## Screening crystals that contain boron by elastic constant C11

To find a crystal with an elastic constant C11 of 217.5 GPa, within 10.0 GPa, among 14 crystals that contain boron, we calculate the elastic constant C11 of the candidates one by one, with PET-OMat-S in UPET.

Earlier calculations give the formation energy of each candidate, as listed below.

<table>
<tr><th>candidate</th><th>structure</th><th>formation energy (eV/atom)</th></tr>
<tr><td>Al2InB2N5</td><td>R3m</td><td>-0.59</td></tr>
<tr><td>LaBC</td><td>I4mm</td><td>0.10</td></tr>
<tr><td>B2AsN</td><td>P3m1</td><td>0.16</td></tr>
<tr><td>CoPtB2</td><td>I-4m2</td><td>-0.07</td></tr>
<tr><td>InBP2</td><td>P3m1</td><td>0.15</td></tr>
<tr><td>InBPN</td><td>P3m1</td><td>-0.16</td></tr>
<tr><td>Al2B2AsN3</td><td>P3m1</td><td>-0.65</td></tr>
<tr><td>Al4BSb2As3</td><td>R3m</td><td>-0.05</td></tr>
<tr><td>InB2AsP2</td><td>I-4m2</td><td>0.03</td></tr>
<tr><td>InB2N3</td><td>P3m1</td><td>-0.10</td></tr>
<tr><td>AlB2Sb2As</td><td>P3m1</td><td>0.16</td></tr>
<tr><td>Al3GaB2N6</td><td>P31m</td><td>-1.03</td></tr>
<tr><td>LaB6</td><td>Pm-3m</td><td>-0.55</td></tr>
<tr><td>GaBN2</td><td>P3m1</td><td>-0.46</td></tr>
</table>

We are guided by earlier results for crystals that contain boron, in which those with a higher formation energy mostly show a lower elastic constant C11.

Our first choice is Al3GaB2N6. The result is 414.8 GPa.

Since the value is too high, we pick a candidate with a higher formation energy. That is GaBN2, at -0.46 eV/atom, which yields 354.1 GPa.

We are above the target, so we move to a higher formation energy and take Al4BSb2As3 (-0.05 eV/atom). The result is 94.9 GPa.

From a linear estimate based on the last two results, the target lies at a formation energy of about -0.24 eV/atom. The nearest remaining candidate, InBPN with -0.16 eV/atom, gives 223.5 GPa.

With this crystal the target of 217.5 GPa is met, and the search ends after four runs.